## Finding a crystal with a chosen maximum zone-centre phonon frequency without LO shift among crystals that contain tin

The task is to pick, from 12 crystals that contain tin, a crystal whose maximum zone-centre phonon frequency without LO shift is 655.0 cm⁻¹, give or take 20.0 cm⁻¹. Each candidate is calculated in turn with MACE-MPA-0, using MACE.

Before we begin, it helps to look at the volume per atom of each candidate. The values come from earlier calculations and are shown below.

| candidate | structure | volume per atom (Å³) |
|---|---|---|
| K2HgSnCl6 | P4/mmm | 32.239 |
| CoNi3Cu2Sn6 | P-3m1 | 18.017 |
| GeSn2C | P3m1 | 22.210 |
| CdSnPb4Te6 | P-3m1 | 33.773 |
| Si5Sn2Pb | Cm | 26.132 |
| Sr3Ru2SnO9 | Cmmm | 13.073 |
| ZnAu2SnTe4 | I-42m | 32.757 |
| La2AgAu4Sn | R-3m | 23.606 |
| HfVSn2S8 | C2/m | 22.623 |
| Zr2Sn2SeS7 | Cm | 24.648 |
| Ca2SnPbO6 | C2/m | 13.777 |
| Si2GeSnO8 | Cmm2 | 9.521 |

Earlier calculations on crystals that contain tin show a trend that guides our choice: crystals of this kind with a larger volume per atom mostly have a lower maximum zone-centre phonon frequency without LO shift.

The first candidate is La2AgAu4Sn. Its maximum zone-centre phonon frequency without LO shift comes out as 107.8 cm⁻¹.

Since the value is too low, a crystal with a smaller volume per atom is chosen next. This is Si2GeSnO8, with 9.521 Å³, and it gives 868.3 cm⁻¹.

A linear estimate from the last two results suggests a volume per atom of about 13.471 Å³. Among the crystals still left, Ca2SnPbO6 is nearest, at 13.777 Å³. Its result is 651.4 cm⁻¹.

This falls within the tolerance, so the search is complete after three runs, and this crystal is our answer.